Search of crystals that contain hafnium for a given volume per atom

Which of 11 crystals that contain hafnium has a volume per atom of 9.67 Å³, within 0.30 Å³? Candidates are calculated one by one with r2SCAN in GPAW 26.7.0. Available beforehand: mean atomic mass for every candidate.

| candidate | mean atomic mass (u) |
|---|---|
| HfVCN (R3m) | 63.9 |
| HfSiGe2O8 (Immm) | 40.0 |
| HfWO5 (Pm) | 63.2 |
| Zr2HfSiO8 (Immm) | 43.1 |
| HfTiMo2N4 (Pmm2) | 59.3 |
| BaSrHf2O6 (P4/mmm) | 67.8 |
| Hf2ZnC (P6_3/mmc) | 108.6 |
| HfVO4 (P4/mmm) | 48.9 |
| HfMo2Si6 (C222) | 59.9 |
| HfPtSn2Se8 (C2/m) | 103.6 |
| Hf2WMoN4 (P4mm) | 86.6 |

For crystals that contain hafnium, a higher mean atomic mass has mostly gone with a larger volume per atom in earlier results. That trend steers the selection. Starting with HfVCN, the volume per atom comes out as 10.50 Å³. The result is above target, so HfMo2Si6, with a lower mean atomic mass of 59.9 u, is next. It gives 14.24 Å³. HfMo2Si6 goes the wrong way. Mean atomic mass alone does not decide the outcome. Result too high. Next candidate HfSiGe2O8, mean atomic mass 40.0 u, lower than before. Result 9.85 Å³. This crystal is the one the search was looking for.